# Finding a crystal with the wanted mean nearest-neighbour distance among crystals of three elements

Which of 12 crystals of three elements has a mean nearest-neighbour distance of 2.56 Å, within 0.03 Å? We calculate the mean nearest-neighbour distance one candidate at a time with PBEsol in VASP. The table below lists the mean atomic mass of each candidate, which is already known.

```json
[
  {"candidate": "AlSbN2 (R-3m)", "mean atomic mass (u)": 44},
  {"candidate": "Co4PtGe (P-6m2)", "mean atomic mass (u)": 84},
  {"candidate": "TaV4C5 (I4/mmm)", "mean atomic mass (u)": 44},
  {"candidate": "CoNi2Mo2 (I4mm)", "mean atomic mass (u)": 74},
  {"candidate": "RhSbSe (P2_13)", "mean atomic mass (u)": 101},
  {"candidate": "MnOsSn (P6_3/mmc)", "mean atomic mass (u)": 121},
  {"candidate": "AuPdSn8 (P2/c)", "mean atomic mass (u)": 125},
  {"candidate": "Fe2Co2Ni (R3m)", "mean atomic mass (u)": 58},
  {"candidate": "ZnAl5O8 (F-43m)", "mean atomic mass (u)": 23},
  {"candidate": "TiVB2 (Amm2)", "mean atomic mass (u)": 30},
  {"candidate": "GaGeN2 (P6_3/mmc)", "mean atomic mass (u)": 43},
  {"candidate": "LuYO3 (R32)", "mean atomic mass (u)": 62}
]
```

For crystals of three elements, earlier calculations suggest that the mean atomic mass and the mean nearest-neighbour distance tend to rise together: a higher mean atomic mass mostly means a larger mean nearest-neighbour distance. That guides which candidate to try.

1. The search begins with CoNi2Mo2. Its mean nearest-neighbour distance is 2.50 Å.
2. That is too low, so a crystal with a higher mean atomic mass is next: Co4PtGe, whose mean atomic mass is 84 u. It gives 2.38 Å.
3. This time the rule of thumb did not hold: Co4PtGe took us further from the target. So the mean atomic mass is not all that matters here. The search goes on. To bring the value up, RhSbSe is chosen for its higher mean atomic mass of 101 u. It yields 2.55 Å.

This crystal meets the requirement, which finishes the search after three runs.